Matching a target elastic constant C33 within crystals that contain lead

Using PBEsol in VASP 6.6.1, I calculate the elastic constant C33 of 11 crystals that contain lead one at a time until one reaches 301 GPa within 9 GPa.

From earlier calculations I already have the formation energy for every candidate:

```
candidate,structure,formation energy (eV/atom)
Ba2ZrPbO6,P4/mmm,-2.59
BaPb2S3,P-3m1,-1.05
MgPbO3,R3c,-1.71
ZrSnPb2O6,P4/mmm,-2.00
BaPbBi2,P4/mmm,-0.51
BaHf2PbO6,P4/mmm,-3.06
Al2PbTe4,I422,-0.37
Ga2PbH2,P-3m1,0.17
Pb3SeS2,P-3m1,-0.55
BaPbF6,R-3m,-2.71
Sn4PbS5,I4/mmm,-0.47
```

For crystals that contain lead, earlier results link a higher formation energy to a lower value of elastic constant C33 in most cases. I pick candidates with this in mind. For Sn4PbS5, the first candidate, the elastic constant C33 comes out as 151 GPa. Too low, so I move to a lower formation energy and pick ZrSnPb2O6 (−2.00 eV/atom). The result is 302 GPa. This is the crystal I was looking for, so the search ends here.